**Finding the strain along [001] under uniaxial stress at which Mg3BN3 (P4/mmm) reaches a target volume per atom**

Using UPET with PET-OMat-S, runs at several settings were made to find the strain along [001] under uniaxial stress at which the volume per atom of Mg3BN3 (P4/mmm) is 10.94 Å³, within 0.01 Å³. Only the settings 0, +0.5, +1 and +1.5 % were available for the runs.

I started with a run at +1.5 %, which gives 11.01 Å³.

It is known that stretching a crystal usually gives it more volume. As the current value was too high, this pointed towards +0.5 %, and that run returned 10.94 Å³.

This meets the target of 10.94 Å³ within the tolerance, which brought the search to an end.